### A target maximum zone-centre phonon frequency without LO shift among crystals of three elements

The search covers 14 crystals of three elements. Target: a maximum zone-centre phonon frequency without LO shift of 545.89 cm⁻¹, within 30.00 cm⁻¹. Each candidate is calculated in turn, with PBE in VASP.

The table lists the mean nearest-neighbour distance for each candidate. The values come from earlier calculations.

```
candidate     structure  mean nearest-neighbour distance (Å)
BeInP            P4/nmm                                2.496
TaNbC2             R-3m                                2.236
SiGeO4            F-43m                                1.635
PtGeAs     half-Heusler                                2.651
HgPbS2             P3m1                                2.664
GePbO4             Cmmm                                1.972
Sr3SbN            Pm-3m                                2.824
NiPdBi2           P-3m1                                2.763
ScRuGe2         Heusler                                2.756
TiGeO3              R-3                                1.920
ZrTaSe2           P-6m2                                2.631
BaZrSe3        P6_3/mmc                                2.882
Rb2TiCl6          Fm-3m                                2.642
YHSe              P-6m2                                2.466
```

For crystals of three elements, mean nearest-neighbour distance and maximum zone-centre phonon frequency without LO shift tend to move in opposite directions. Earlier results show a larger mean nearest-neighbour distance mostly paired with a lower maximum zone-centre phonon frequency without LO shift. This steers the choice.

1. The search starts with TaNbC2. The result is 653.82 cm⁻¹.
2. The value lies above the target. A candidate with a larger mean nearest-neighbour distance is needed. YHSe, at 2.466 Å, gives 1051.96 cm⁻¹.
3. Against expectation, YHSe moved the result away from the target. The mean nearest-neighbour distance does not explain everything. Since the result is too high, the next candidate has a larger mean nearest-neighbour distance. For Sr3SbN (2.824 Å), we obtain 230.48 cm⁻¹.
4. Linear estimate for the mean nearest-neighbour distance: about 2.687 Å. Nearest remaining candidate: HgPbS2, at 2.664 Å. Result: 247.11 cm⁻¹.
5. The value lies below the target. A candidate with a smaller mean nearest-neighbour distance is needed. BeInP, at 2.496 Å, gives 544.39 cm⁻¹.

This crystal fits the requirement. No further candidates are needed.